Worked exercise: from a list of 12 films with (11-20) faces, identify one with an electron affinity of 3.0 eV, give or take 0.1 eV. The calculations use PBEsol in VASP 6.6.1 and are done one by one. The crystal structures had been relaxed beforehand with LDA.

The table below gives the band gap of each candidate, taken from earlier calculations.

```
candidate           crystal structure             film  band gap (eV)
MgSiO3(11-20)                     R-3            7.1 Å          3.617
Zn2AsBr(11-20)                    R3m           10.1 Å          0.788
Al2SbAs(11-20)                    R3m           14.6 Å          0.409
AlGaInAs3(11-20)                 P3m1            8.1 Å          1.021
InGaZnO4(11-20)                   R3m            8.2 Å          1.466
Zn3Cd2Se2S3(11-20)                R3m            5.9 Å          2.192
Cd2TeSe(11-20)                   P3m1            8.8 Å          1.604
Si2Ge3Sn(11-20)                  P3m1  8.0 Å, H-capped          1.091
ScInCdO4(11-20)                   R3m            8.5 Å          1.637
MgCdS2(11-20)                    P3m1            8.1 Å          2.580
AlInSbAs(11-20)                  P3m1            6.4 Å          0.385
GaInN2(11-20)                    P3m1            6.6 Å          0.934
```

We are guided by earlier results for films with (11-20) faces: within this group, a larger band gap mostly goes with a smaller electron affinity.

For the first candidate, Cd2TeSe(11-20), we obtain an electron affinity of 3.9 eV. The result is above the target. The next candidate should have a larger band gap, and MgSiO3(11-20), at 3.617 eV, gives 3.0 eV. This is the crystal we were looking for, so the search ends here.